# Screening crystals of three elements for a chosen minimum direct gap

Goal: among 11 crystals of three elements, a crystal with a minimum direct gap of 2.531 eV (within 0.100 eV). Each candidate was run singly with LDA in VASP. Known from previous calculations, the mean nearest-neighbour distance of the candidates was as follows.

| candidate | mean nearest-neighbour distance (Å) |
|---|---|
| Al5InSb6 (P31m) | 2.66 |
| K5TeCl3 (P-62m) | 3.01 |
| Ti3SnO8 (P3m1) | 1.80 |
| MgZn2S3 (Imm2) | 2.32 |
| Zn5Te4S (R3m) | 2.51 |
| Zn5HgSe6 (P3m1) | 2.43 |
| ZnSnN2 (P2_1/c) | 2.01 |
| Ge3Sn3N8 (Pm) | 1.90 |
| CdGeP2 (I-42d) | 2.38 |
| SiGe3O8 (C2) | 1.71 |
| Ga3AlAs4 (P-43m) | 2.43 |

Guide for the choice: in earlier results for crystals of three elements, those with a larger mean nearest-neighbour distance mostly had a smaller minimum direct gap.

The search began with K5TeCl3. Result: 0.390 eV. Result too low. Moved to a smaller mean nearest-neighbour distance with MgZn2S3 (2.32 Å): 2.465 eV. The search ended with MgZn2S3, whose result of 2.465 eV met the target. Total: two runs.